Matching the band gap of Mg3CdTeS3 (P3m1) to a target through the biaxial strain in the (0001) plane

Question: which biaxial strain in the (0001) plane gives Mg3CdTeS3 (P3m1) a band gap of 1.81 eV, to within 0.01 eV? Runs with GPAW at the HSE06@PBE level settle it. All crystal structures had been relaxed with r2SCAN before these calculations. The calculations are limited to -1, 0, +1 and +2 %.

The run at +2 % comes first and gives 1.88 eV.

With the first run at an extreme setting and its value too high, the search can only continue to one side. +1 % gives 1.81 eV. This lies close enough to the target of 1.81 eV, and the search is complete after two runs.